Among 16 crystals that contain hafnium, we look for one with a maximum instantaneous d-shell moment of 1.41 μB, within 0.03 μB, calculating the maximum instantaneous d-shell moment with PBEsol+DMFT in w2dynamics 1.1.5 on the bands of Quantum ESPRESSO 7.5 for one candidate at a time. We used structures that had previously been relaxed with r2SCAN. DMFT describes the paramagnet at 600 K.

We start from the maximum lasting d-shell moment values of the candidates, which earlier calculations have already provided.

| candidate | max. lasting moment of a d shell (μB) |
|---|---|
| Zr2HfTiN2 (Amm2) | 0.08 |
| Hf2NbVN4 (Cm) | 0.44 |
| Hf2Al3Rh (R-3m) | 0.04 |
| Hf3NbN4 (Pmmm) | 0.10 |
| HfTiBr6 (Fm-3m) | 1.93 |
| HfCuN2 (I4_1/amd) | 0.02 |
| HfNbMo2N4 (P4/mmm) | 0.28 |
| ZrHfRuN3 (P3m1) | 0.04 |
| Hf2TiC3 (I4/mmm) | 0.04 |
| ZrHf2NbN4 (P4/mmm) | 0.13 |
| HfWMoN3 (Imm2) | 0.17 |
| Ca3HfMoO7 (I4mm) | 1.00 |
| HfTaVC3 (Imm2) | 0.25 |
| HfInIrRu (F-43m) | 0.03 |
| Hf3NbO8 (Cmmm) | 0.93 |
| HfTiO (P2/m) | 0.07 |

Earlier results for crystals that contain hafnium show that those with a larger maximum lasting d-shell moment mostly have a larger maximum instantaneous d-shell moment, and we use this to guide the choice among them.

We begin with ZrHf2NbN4, whose maximum instantaneous d-shell moment comes out at 1.61 μB. The result exceeds the target, which points to a smaller maximum lasting d-shell moment. We therefore take HfCuN2 (0.02 μB) and obtain 0.44 μB. The result falls short of the target, which points to a larger maximum lasting d-shell moment. We therefore take Hf3NbN4 (0.10 μB) and obtain 1.61 μB. To bring the result down, we pick a crystal with a smaller maximum lasting d-shell moment, namely HfInIrRu (0.03 μB), and obtain 1.43 μB. That result lies within the tolerance, which makes this crystal the one sought. The search took four runs in total.